The question was which biaxial strain in the (010) plane gave ScTaO4 (Pc) a volume per atom of 11.046 Å³, within 0.030 Å³. It was answered with calculations using SevenNet-0 in SevenNet. The set of settings at which runs could be made was restricted to -2, -1, 0, +1 and +2 %.

The first run, at +1 %, gave 11.339 Å³. Because stretching a crystal usually gives it more volume, a result that was too high indicated which side to search next. The workflow ran 0 % and obtained 11.196 Å³. Following a straight line through the last two points, the target was expected at about -1.0 %. The next run, at -1 %, gave 11.050 Å³. This met the tolerance, and no further runs were needed. In total, three runs were made.